The longitudinal speed of sound of KH (rock salt) is to reach 4.8 km/s, within 0.1 km/s, by choice of the pressure. Runs use PBEsol in Quantum ESPRESSO 7.5. Calculations can be run at 0, 1.5, 3 and 6 GPa only.

The first run, at 0 GPa, gives 4.5 km/s. Run one, at the limit of the range, gave too low a value, which leaves the settings on one side. Of these, 1.5 GPa is next and yields 4.8 km/s. With 4.8 km/s, the run at 1.5 GPa meets the target after two runs.